The aim is to find the biaxial strain in its plane at which the mean nearest-neighbour distance of GeSb2Se4 (single layer) reaches 2.771 Å, within 0.001 Å. Calculations with rev-vdW-DF2 in VASP 6.6.1 are used to answer this. The choice is limited to -1.5, -0.75, 0, +0.75 and +1.5 %, because runs were possible only at these settings.

At −0.75 %, the first calculation gives 2.777 Å. Up to this point the value was too high. It is known that stretching a crystal usually moves its atoms apart, so the search moved to −1.5 % and obtained 2.771 Å. The difference from the target is within the tolerance, and the search was complete after two runs.